Search over biaxial strain in the (0001) plane for RbNiCl3 (P6_3/mmc), target band gap 3.94 eV within 0.01 eV, using HSE06 in VASP. The input structures are PBEsol relaxed structures. The settings are limited to -3, -2, -1 and 0 %.

Beginning at −3 %: 3.86 eV. Value too low at the extreme setting of the first run. That leaves settings on one side only. Next: −1 %, giving 3.94 eV. That meets the target of 3.94 eV within tolerance after two runs. Search complete.